# Memo: which of the crystals of space group P3m1 that contain gold meets the wanted transverse speed of sound

Out of 11 crystals of space group P3m1 that contain gold, I want one whose transverse speed of sound comes to 1.765 km/s within 0.020 km/s. The calculations use PET-OMat-S in UPET, and I do them for one candidate at a time.

The table below lists the volume per atom of each candidate from earlier calculations.

| candidate | volume per atom (Å³) |
|---|---|
| InAu2SnSb | 25.22 |
| CdAg2Au | 18.69 |
| InAuPd2 | 17.84 |
| NiAuSnBi | 21.63 |
| YAuSe2 | 28.01 |
| InCuAuBi | 22.60 |
| Al2NiAu | 15.13 |
| NiAuSn2 | 20.24 |
| LaZnAuBi2 | 30.71 |
| In2Ni2Au | 17.43 |
| In2NiAgAu | 19.58 |

Earlier results for crystals of space group P3m1 that contain gold show that those with a larger volume per atom mostly have a lower transverse speed of sound. This relation guides the choice among the candidates.

1. The first calculation, for YAuSe2, gives a transverse speed of sound of 1.235 km/s.
2. Below the target, so next comes NiAuSn2, whose volume per atom is smaller at 20.24 Å³. It gives 1.714 km/s.
3. The straight line through the last two results meets the target near a volume per atom of 19.41 Å³, so I ran In2NiAgAu, whose volume per atom of 19.58 Å³ is the closest left. It gives 1.378 km/s.
4. The rule of thumb fails for In2NiAgAu, whose result is further from the target. I note that volume per atom is not decisive and go on. Since the result is below the target, I picked a crystal with a smaller volume per atom: Al2NiAu, at 15.13 Å³. It gives 1.957 km/s.
5. A straight line through the last two points gives a target volume per atom of roughly 16.61 Å³. Among those left, In2Ni2Au is closest at 17.43 Å³, and its result is 1.775 km/s.

The result meets the target value 1.765 km/s, so this is the crystal I was looking for.